The target is a maximum zone-centre phonon frequency without LO shift of 410 cm⁻¹, with a tolerance of 20 cm⁻¹. We compute candidates from 12 crystals of space group P-4m2 that contain germanium one after the other, using r2SCAN in the unnamed code. We take the volume per atom of each candidate from earlier calculations and collect it in the table below.

```
candidate,volume per atom (Å³)
HfGeO4,10.550
ZrGeO4,10.667
Ge3Sn,25.784
Ti2Pt2SiGe,17.175
GeSn2C,21.871
GeSn4C3,18.765
GeSn3,32.049
GePb2C,25.004
Si3Ge,20.723
SiGe3,22.042
Si3Ge4Sn,22.985
GePb4C3,21.793
```

Among crystals of space group P-4m2 that contain germanium, a larger volume per atom has mostly gone together with a lower maximum zone-centre phonon frequency without LO shift in earlier results, and the search makes use of this.

We start with HfGeO4. The calculation gives 740 cm⁻¹.

Since the result is too high, we go to a larger volume per atom: Si3Ge4Sn, at 22.985 Å³, gives 398 cm⁻¹.

The result lies within the tolerance. We take this crystal as the answer and end the search.